Aim: find the strain along [010] under uniaxial stress at which YSc2N3 (C2/m) has a uniaxial stress of 3.01 GPa, within 0.50 GPa. The runs use LDA in VASP 6.6.1. We can run at -1.5, -0.75, +0.75 and +1.5 % and at no other settings.

Starting at −0.75 %, the result is −2.76 GPa. +0.75 % was chosen next because more stretching needs more tensile stress and the last value was too low. It comes out at 2.68 GPa. That is within the tolerance of the target, so the search stops here after two runs.